**Locating a crystal with a set minimum direct gap among crystals that contain arsenic**

Which of 11 crystals that contain arsenic has a minimum direct gap of 1.0 eV, within 0.1 eV? Candidates are run in turn with r2SCAN in VASP 6.6.1. All structures were first relaxed with PBE and then used as input. For guidance, the mean atomic mass of each candidate is known and tabulated here.

```
candidate           mean atomic mass (u)
Ga5InAs5P (Cm)                     72.42
Al3Ga2As3P2 (R3m)                  50.71
In6AsP5 (Pmm2)                     76.56
AgAsO3 (C2/c)                      46.16
Au2AsPO8 (C2)                      52.32
AlIn2SbAs2 (I-4m2)                 88.04
Al3GaIn2As6 (Cm)                   69.15
Mg2AsCl (R3m)                      39.75
Ga4Sb2AsP (P-42m)                  78.54
Ga2InAsP2 (Imm2)                   65.19
AlIn2AsP2 (Imm2)                   65.58
```

Among crystals that contain arsenic, a higher mean atomic mass has mostly gone with a smaller minimum direct gap in earlier results, and the search uses this to choose the next candidate.

AgAsO3 is calculated first and gives 1.2 eV.

Above target. The next candidate, Al3Ga2As3P2, has a higher mean atomic mass of 50.71 u and returns 1.4 eV.

Contrary to the guiding rule, Al3Ga2As3P2 is further from the target. Other factors besides mean atomic mass are involved, and the search goes on. Since the result is above target, Ga2InAsP2 is chosen for its higher mean atomic mass of 65.19 u. It gives 0.9 eV.

This is the crystal that was looked for, and the search ends.